The goal is a volume per atom of 24.65 Å³, within 0.05 Å³, for Si3GeSn (R3m), and the setting we vary is the biaxial strain in the (0001) plane. All runs use GFN1-xTB in tblite. Runs are only possible at the following settings: -1, 0, +1 and +2 %.

At 0 %, the first calculation yields 24.34 Å³.

Our current value is too low. Physics points the way here: stretching a crystal usually gives it more volume. Following that, we moved to +2 % and obtained 24.99 Å³.

Drawing a straight line through the last two results puts the target near +1.0 %, so we run at +1 %, the closest setting available, and get 24.66 Å³.

With that, the result sits within the tolerance of the target, and the search closes after three runs.